# Finding the biaxial strain in the (111) plane at which FeSi (P2_13) reaches a target volume per atom

Target: a volume per atom of 10.96 Å³ for FeSi (P2_13), within 0.03 Å³. Setting to vary: biaxial strain in the (111) plane. Each value is calculated with r2SCAN+rVV10 in VASP 6.6.1. The setting is limited to a fixed set. It can take -2, -1, 0, +1 and +2 %, and nothing in between.

At 0 %, the first run gives 10.64 Å³.

The current result is too low. We know that stretching a crystal usually gives it more volume. So we move to +1 %. The result there is 10.79 Å³.

The linear estimate from the last two runs is about +2.1 %. We take +2 %, the closest available setting. The result is 10.96 Å³.

The target of 10.96 Å³ is met at +2 %, with 10.96 Å³.